The biaxial strain in the (010) plane at which the minimum direct gap of Mo2SeS3 (Pmm2) reaches 0.986 eV, within 0.020 eV, is determined from calculations with PBE+D3(BJ) in GPAW. Only the settings 0, +1.2, +2.4 and +3.6 % could be sampled in the runs.

The first calculation, at 0 %, gives 1.169 eV. A value that was too high was obtained at the extreme setting used first, so that only one side of the range was left to be searched. The calculation with +1.2 % gave 1.108 eV. The straight line through the two latest values crosses the target at roughly +3.6 %. Accordingly, +3.6 % is chosen as the nearest available setting, and 0.820 eV is obtained. The last two runs define a straight line that meets the target near +2.2 %. The closest setting that can be used is +2.4 %, which gives 0.985 eV. This is within the tolerance of the target, 0.986 eV, and the search was ended after four runs.